Matching a wanted change in volume per atom within magnesium-doped crystals

The task: find, among 14 magnesium-doped crystals, a crystal whose change in volume per atom is 0.963 % within 0.080 %. We run PET-MAD-S 1.6+D3(BJ) in UPET 0.3.1, one candidate at a time.

Earlier calculations provide the distance to the site's neighbours for every candidate, listed in the following table.

| candidate | crystal structure | defect | mean distance to neighbours (Å) |
|---|---|---|---|
| GaIn3N4 | P-43m | Mg-doped, cell of 32 atoms | 2.085 |
| Zn5HgSe3S3 | P3m1 | Mg-doped, cell of 36 atoms | 2.513 |
| GaAlAs2 | P3m1 | Mg-doped, cell of 32 atoms | 2.520 |
| Na2LiSbO4 | P-6m2 | Mg-doped, −1% biaxial strain in the (0001) plane, cell of 32 atoms | 1.992 |
| AlSb | Cmc2_1 | Mg-doped, +0.5% biaxial strain in the (11-20) plane, cell of 32 atoms | 2.772 |
| Al4C3 | R-3m | Mg-doped, cell of 28 atoms | 2.224 |
| Ga5AsP4 | Cm | Mg-doped, cell of 30 atoms | 2.470 |
| Cu2ZnSnS4 | I-4 | Mg-doped, cell of 32 atoms | 2.426 |
| Ga2In3P5 | R3m | Mg-doped, cell of 30 atoms | 2.476 |
| Bi2Sb2Te5Se | P-1 | Mg-doped, cell of 30 atoms | 2.954 |
| AlInAsP | R3m | Mg-doped, −1.5% biaxial strain in the (0001) plane, cell of 28 atoms | 2.497 |
| Al2CdSe4 | I-4 | Mg-doped, cell of 35 atoms | 2.543 |
| As2Te3 | C2/m | Mg-doped, cell of 30 atoms | 2.911 |
| Ga3InAs4 | P-43m | Mg-doped, cell of 32 atoms | 2.526 |

Earlier results for magnesium-doped crystals show that those with a larger distance to the site's neighbours mostly have a smaller change in volume per atom. We use this to choose the next candidate.

We start with Mg-doped Ga3InAs4: −0.580 %.

Below the target, so a smaller distance to the site's neighbours is next: Mg-doped GaIn3N4 with 2.085 Å. Result: 1.113 %.

A linear estimate through the last two points suggests a distance to the site's neighbours near 2.124 Å. Mg-doped Al4C3, with 2.224 Å, is the nearest candidate left, and it gives 1.390 %.

Mg-doped Al4C3 went the wrong way despite its distance to the site's neighbours. So distance to the site's neighbours alone does not decide it, and the search goes on. Since that is too high, we choose Mg-doped Cu2ZnSnS4, with a larger distance to the site's neighbours of 2.426 Å, and obtain 1.842 %.

That run for Mg-doped Cu2ZnSnS4 moved away from the target. Distance to the site's neighbours does not settle it by itself, and we carry on. Since that is too high, we choose Mg-doped GaAlAs2, with a larger distance to the site's neighbours of 2.520 Å, and obtain 0.922 %.

This is the crystal we were after, found after five runs.